The task is to bring the density of GaInN2 (R-3m) to 7.73 g/cm³, within 0.02 g/cm³, by changing the biaxial strain in the (0001) plane. Each run is a PET-OMat-S calculation in UPET 0.3.1. The available settings are -3, -2, -1 and 0 %. Runs at any other setting are not possible.

Our first calculation is at -1 %. It yields 7.85 g/cm³. So far the result is too high. Because stretching a crystal usually lowers its density, the next setting is 0 %. It gives 7.73 g/cm³. This meets the target. The search is over after two runs.